## Tuning the volume per atom of LiInCuS3 (Imm2) by pressure

At what pressure does LiInCuS3 (Imm2) have a volume per atom of 18.73 Å³, to within 0.09 Å³? I find out with calculations in VASP 6.6.1, using PBE. Only the settings 0, 1.5, 3, 4.5 and 6 GPa are open to calculation.

The run at 0 GPa comes first and gives 19.25 Å³. So far the result is too high. It is known that pressure lowers the volume per atom. This points me to 1.5 GPa, and that run gives 18.73 Å³. This meets the target of 18.73 Å³ within the tolerance, so no further run is needed.